Finding the pressure at which AlGaPN (R3m) reaches a set mean nearest-neighbour distance

For AlGaPN (R3m), the mean nearest-neighbour distance depends on the pressure. Runs with PET-MAD-S 1.6 in UPET 0.3.1 find the pressure that gives 2.014 Å, within 0.002 Å. Calculations can be done at 0, 2, 4, 6 and 8 GPa and at no other setting.

Run 1 is at 8 GPa. It gives 1.996 Å. The value so far is too low. Since pressure usually brings the atoms closer together, the next setting is 6 GPa. It gives 2.005 Å. The last two runs define a straight line. It meets the target near 4.0 GPa. The closest setting is 4 GPa, which gives 2.013 Å. This is close enough. The search stops.